Here the search is over 8 tin-doped crystals for a maximum gap near the Fermi level of 1.529 eV, allowing 0.050 eV. The calculations are done one at a time with PBE+D3(BJ) in the unnamed code.

The distance to the site's neighbours values below come from earlier calculations, one for each candidate.

| candidate | crystal structure | defect | mean distance to neighbours (Å) |
|---|---|---|---|
| Ga3InSe3S | P3m1 | Sn-doped, cell of 32 atoms | 2.692 |
| Al8Se5S3 | Pm | Sn-doped, cell of 32 atoms | 2.642 |
| Bi2SO5 | Aem2 | Sn-doped, cell of 32 atoms | 2.564 |
| Al4TeSeS2 | P3m1 | Sn-doped, cell of 32 atoms | 2.759 |
| BiSb3Te3S3 | R3m | Sn-doped, cell of 30 atoms | 2.795 |
| Ga3InSe2S2 | P3m1 | Sn-doped, cell of 32 atoms | 2.619 |
| GaIn2Se3 | P1 | Sn-doped, cell of 36 atoms | 2.748 |
| SiS2 | Ibam | Sn-doped, cell of 48 atoms | 2.400 |

Earlier results show that, for tin-doped crystals, those with a larger distance to the site's neighbours mostly have a smaller maximum gap near the Fermi level. The choice of candidates follows this.

Starting with Sn-doped Ga3InSe3S, the calculated maximum gap near the Fermi level is 0.220 eV. This is too low. Going to a smaller distance to the site's neighbours leads to Sn-doped Bi2SO5, at 2.564 Å, which gives 1.427 eV. The value is below the target. A crystal with a smaller distance to the site's neighbours is needed, so I took Sn-doped SiS2 (distance to the site's neighbours of 2.400 Å), and it gives 2.272 eV. At this point there is nothing left to try. The rule we used, together with the values already in hand, puts the distance to the site's neighbours of the wanted crystal between 2.400 Å and 2.564 Å, with 1.529 eV as the aim. None of the untried candidates has a value in that range. For reference, Sn-doped Bi2SO5 came closest at 1.427 eV.